We search 12 crystals of three elements for a minimum direct gap of 4.267 eV, within 0.200 eV. Candidates are calculated one by one with LDA in PySCF 2.15.1. r2SCAN was used for the relaxation that preceded these calculations.

We already have the mean atomic mass for all candidates. The table lists it.

```json
[
  {"candidate": "Pb2SeS", "structure": "P4/mmm", "mean atomic mass (u)": 131},
  {"candidate": "CsPbI3", "structure": "P4/mbm", "mean atomic mass (u)": 144},
  {"candidate": "Ca2TeSe", "structure": "P-6m2", "mean atomic mass (u)": 72},
  {"candidate": "TaSbO5", "structure": "Pmc2_1", "mean atomic mass (u)": 55},
  {"candidate": "HfSiO4", "structure": "P-42_1m", "mean atomic mass (u)": 45},
  {"candidate": "Zn4Se3S", "structure": "P-43m", "mean atomic mass (u)": 66},
  {"candidate": "Ca2MgO3", "structure": "P-3m1", "mean atomic mass (u)": 25},
  {"candidate": "ZrGaAu", "structure": "half-Heusler", "mean atomic mass (u)": 119},
  {"candidate": "Pb7SeS6", "structure": "C2/m", "mean atomic mass (u)": 123},
  {"candidate": "ZrHf3O8", "structure": "Amm2", "mean atomic mass (u)": 63},
  {"candidate": "LaLuO3", "structure": "P-6m2", "mean atomic mass (u)": 72},
  {"candidate": "ZrPdSn", "structure": "half-Heusler", "mean atomic mass (u)": 105}
]
```

Earlier results on crystals of three elements show mean atomic mass and minimum direct gap moving in opposite directions in most cases. So a higher mean atomic mass points to a smaller minimum direct gap.

1. The first calculation, for HfSiO4, gives a minimum direct gap of 3.047 eV.
2. The result falls short of the target, so a lower mean atomic mass is needed. Ca2MgO3 has 25 u and gives 4.240 eV.

That matches the target of 4.267 eV. The search ends here.